Formation energy of crystals that contain cadmium and selection of a candidate

A crystal with a formation energy of -0.5905 eV/atom, within a tolerance of 0.0200 eV/atom, is sought among 11 crystals that contain cadmium. Calculations are performed one crystal at a time, with WC in GPAW. The table below lists the volume per atom of the candidates, as determined in earlier calculations.

| candidate | structure | volume per atom (Å³) |
|---|---|---|
| Cd2HgTe2Se | I-4m2 | 32.1 |
| Be3CdSe3S | R3m | 18.8 |
| KCdSb | P4/nmm | 31.2 |
| Cd2Hg2SeS3 | P3m1 | 26.0 |
| BeCd2HgS4 | Pmm2 | 21.8 |
| GaInCdSe4 | P222 | 26.8 |
| ZnCdHgTe3 | Imm2 | 32.0 |
| Cd6SeS5 | P3m1 | 25.2 |
| Be3CdS4 | P3m1 | 16.5 |
| Mg2ZnCdO4 | P4/mmm | 10.6 |
| MgZnCdSe3 | P3m1 | 25.5 |

Among crystals that contain cadmium, a larger volume per atom has mostly been found together with a higher formation energy in earlier results, and the search is guided accordingly. Starting with Be3CdS4, a value of -0.9022 eV/atom was obtained. To bring the value up, the next pick had a larger volume per atom. It was BeCd2HgS4, whose volume per atom was 21.8 Å³, and the result was -0.5998 eV/atom. This crystal reproduces -0.5905 eV/atom within the tolerance and is therefore the one that was looked for.